**Finding a suitable Debye temperature among crystals that contain boron**

Among 9 crystals that contain boron, we look for one with a Debye temperature of 468.58 K, within 8.00 K. The Debye temperature is calculated with SevenNet-0 using SevenNet, for one candidate after another.

We begin with what is already known. Earlier calculations provide the mean nearest-neighbour distance for every candidate, and these values are collected here.

```
candidate           mean nearest-neighbour distance (Å)
InBN2 (P-4m2)                                     1.801
Al4BSbAs4 (Imm2)                                  2.337
Al3InBP5 (Cm)                                     2.249
FeB2 (P6/mmm)                                     1.913
AlB4N5 (R3m)                                      1.568
Al2In3BP6 (Cm)                                    2.297
Sr3BPO3 (P6_3/mmc)                                2.069
In2BAs2P (I-4m2)                                  2.341
Al4BSb2As3 (Imm2)                                 2.372
```

For crystals that contain boron, a larger mean nearest-neighbour distance has mostly gone together with a lower Debye temperature in earlier results. We use this to decide which candidate to try. First we calculate Al3InBP5 and obtain 408.63 K. As the value falls short of the target, a crystal with a smaller mean nearest-neighbour distance is chosen next. This is FeB2, at 1.913 Å, and the result is 260.65 K. The rule of thumb does not hold for FeB2, whose result lies further from the target. Clearly more than the mean nearest-neighbour distance counts here, and we continue. As the value falls short of the target, a crystal with a smaller mean nearest-neighbour distance is chosen next. This is InBN2, at 1.801 Å, and the result is 471.02 K. That is close enough to 468.58 K, and the search ends with this crystal.